Which of 10 crystals that contain lithium has a band gap of 1.562 eV, within 0.100 eV? The band gap is computed one candidate at a time with PBE+rVV10L in VASP. Earlier calculations give the formation energy of each candidate:

| candidate | structure | formation energy (eV/atom) |
|---|---|---|
| CaLi4CdGe2 | R-3m | -0.330 |
| CaLi4CdSn2 | R-3m | -0.399 |
| LiTaO3 | R-3c | -2.762 |
| LiBiO3 | R-3c | -1.264 |
| Li2TiCu2S4 | I-42m | -0.953 |
| Li2TiCu2S4 | Cm | -1.002 |
| Li2MnCoP2 | P-4m2 | -0.670 |
| CaLi4CdSi2 | R-3m | -0.211 |
| Li4TiS4 | I-42m | -1.365 |
| LiNbO3 | R-3c | -2.514 |

Among crystals that contain lithium, those with a higher formation energy have mostly had a smaller band gap in earlier results. That guides which candidate to try. The first candidate is LiNbO3, with a band gap of 2.330 eV. Above the target. A higher formation energy is tried with Li4TiS4 (-1.365 eV/atom), which gives 2.375 eV. That went against the rule of thumb: Li4TiS4 is further from the target, so more than the formation energy matters. Since the value is too high, the next candidate is Li2TiCu2S4 (I-42m), whose formation energy is higher (-0.953 eV/atom). Result: 1.436 eV. A straight line through the last two results puts the target at a formation energy of about -1.008 eV/atom. Closest among those left is Li2TiCu2S4 (Cm) (-1.002 eV/atom), which gives 1.503 eV. It matches 1.562 eV, which ends the search after four runs.